Task: among 15 crystals that contain sulfur, find one with a minimum direct gap of 0.527 eV (tolerance 0.090 eV). Method: PBEsol, in VASP, one candidate per run.

Known in advance, the mean atomic mass of every candidate:

```
candidate	structure	mean atomic mass (u)
Zr2CdPbS6	Pmm2	69.4
GaAg2BiS4	I-42m	77.8
ZnS	NiAs type	48.7
Ta3VS10	Amm2	65.3
Mg5Se4S	R3m	46.9
Cs2MgS2O6	R-3m	40.9
Pt8SeS7	P1	116.5
Be3CdSe2S2	R3m	45.2
NaLiCu2S2	Immm	36.9
Zn5SeS4	Cm	53.4
BaAg2GeS4	I-42m	69.2
ZnCu2GeS4	I-42m	49.2
NaLiZnS2	I-4m2	31.9
Cd10Se9S	Cm	93.3
BaS	NiAs type	84.7
```

Trend for crystals that contain sulfur from earlier results: higher mean atomic mass, mostly smaller minimum direct gap. The candidates are chosen accordingly. Run 1, NaLiCu2S2: 1.631 eV. Too high, so a crystal with a higher mean atomic mass is next: Zn5SeS4, with mean atomic mass 53.4 u. It gives 1.809 eV. Result for Zn5SeS4: further from the target, against expectation from mean atomic mass. The search continues nonetheless. Since the last result is too high, the next candidate has a higher mean atomic mass: GaAg2BiS4, at 77.8 u, giving 0.936 eV. The last two results, joined by a straight line, place the target near a mean atomic mass of 89.2 u. Cd10Se9S, with 93.3 u, comes nearest and gives 0.503 eV. The result matches the target 0.527 eV, so this is the crystal looked for. The search stops after four runs.